The task is to pick out, from 10 crystals of space group Fm-3m, a crystal whose volume per atom is 16.12 Å³ within 0.30 Å³. Candidates are run one after another with PBE in GPAW 26.7.0. Candidates with their known mean atomic mass:

| candidate | mean atomic mass (u) |
|---|---|
| Ta2Co21B6 | 57.39 |
| Tl3RuF6 | 82.82 |
| Na2ZnHgH6 | 31.80 |
| Ba2NbBiO6 | 67.25 |
| BiF3 | 66.49 |
| ZrVF6 | 32.02 |
| NiCu3 | 62.33 |
| Li3Au | 54.45 |
| K2PtI6 | 114.96 |
| TaAg3 | 126.14 |

Earlier results for crystals of space group Fm-3m show that those with a higher mean atomic mass mostly have a larger volume per atom. Used this to choose the next candidate.

1. First candidate: Na2ZnHgH6, volume per atom 11.40 Å³.
2. The value is too low, so the next pick has a higher mean atomic mass. Li3Au, with 54.45 u, gives 15.79 Å³.
3. Linear estimate from the last two results: target near a mean atomic mass of 56.15 u. Closest remaining candidate is Ta2Co21B6 (57.39 u). Result: 10.01 Å³.
4. The result for Ta2Co21B6 moved away from the target, against the rule of thumb, so mean atomic mass is not all that counts. Carrying on. Result below target. Next candidate Tl3RuF6, whose mean atomic mass of 82.82 u is higher. It gives 19.86 Å³.
5. A straight line through the last two results puts the target at a mean atomic mass of about 73.16 u. Nearest of those left is Ba2NbBiO6, at 67.25 u, and it gives 16.27 Å³.

Match found: this is the crystal that was looked for. Search closed.